# Using the pressure to bring the maximum zone-centre phonon frequency without LO shift of VO2 (P4_2/mnm) to a wanted value

Using the unnamed code and r2SCAN, we search for the pressure at which VO2 (P4_2/mnm) reaches a maximum zone-centre phonon frequency without LO shift of 660 cm⁻¹ within 3 cm⁻¹. Calculations are available only at the following settings: 0, 2.5, 5 and 10 GPa.

We begin at 10 GPa and obtain 704 cm⁻¹. Here the first result is too high, and it came from an extreme setting. That leaves settings on one side only. Taking 5 GPa next, we obtain 676 cm⁻¹. Drawing a straight line through the last two points gives an estimate of about 2.1 GPa. We run the nearest setting, 2.5 GPa, and get 661 cm⁻¹. We have reached the target of 660 cm⁻¹ within the tolerance, so we stop.